## Searching crystals that contain arsenic for a wanted maximum instantaneous d-shell moment

Among 12 crystals that contain arsenic, the aim is one with a maximum instantaneous d-shell moment of 1.038 μB, within 0.100 μB. Candidates are calculated one after another with PBEsol+DMFT in w2dynamics 1.1.5 on the bands of Quantum ESPRESSO 7.5. Before these calculations, the structures were relaxed with PBEsol, a different method. The DMFT results are for the paramagnetic state at 600 K.

Below is the maximum lasting d-shell moment of each candidate, taken from earlier calculations.

```
candidate,max. lasting moment of a d shell (μB)
CaMn2As2 (P-3m1),2.9
SrTaNiAs2 (I-4m2),0.1
BaMnAsF (P4/nmm),4.5
NbAs (WC type),0.1
MoAs (NiAs type),0.1
SrNiWAs2 (I-4m2),0.1
SrVNiAs2 (I-4m2),1.0
RhAsTe (P2_13),0.0
Fe2As2O7 (C2/m),3.8
MnPbAsF (P4/nmm),4.3
Co3As (Pm-3n),0.7
Ru3As (Pm-3n),0.3
```

In earlier results for crystals that contain arsenic, the maximum instantaneous d-shell moment was mostly larger where the maximum lasting d-shell moment was larger. I took this as the guide for the search.

The first candidate is SrVNiAs2, with a maximum instantaneous d-shell moment of 2.108 μB.

The result is above the target, so I took SrTaNiAs2, with a smaller maximum lasting d-shell moment of 0.1 μB. It gives 0.991 μB.

That meets the target of 1.038 μB, and the search stops after two runs.